This section determines, by RPBE calculations in GPAW, the pressure for which the minimum direct gap of Be2C (antifluorite) is 4.21 eV, within 0.01 eV. Calculations can be carried out only at the following settings: 0, 5, 10, 15 and 20 GPa.

At 0 GPa, the first run yields 4.12 eV.

The value from the first run was too low, and that run already used an extreme setting. So the search can only go one way. 10 GPa comes next and gives 4.21 eV.

This satisfies the tolerance. In total the search comprised two runs.